# Finding the biaxial strain in the (0001) plane that gives AlGaO3 (R32) a set mean nearest-neighbour distance

At which biaxial strain in the (0001) plane does the mean nearest-neighbour distance of AlGaO3 (R32) come to 1.8974 Å, within 0.0008 Å? We find out with PET-OMAD-S in UPET 0.3.1. Our data set gives results at 0, +0.5, +1 and +1.5 % only.

The search starts at +1 %, with a result of 1.9080 Å. Here stretching a crystal usually moves its atoms apart. Our result is too high, so +0.5 % is the sensible next step. It yields 1.9027 Å. Fit a straight line to the last two points. It predicts the target at about 0.00 %. At 0 %, the nearest setting, we obtain 1.8975 Å. The result is within the tolerance, so no further run is needed.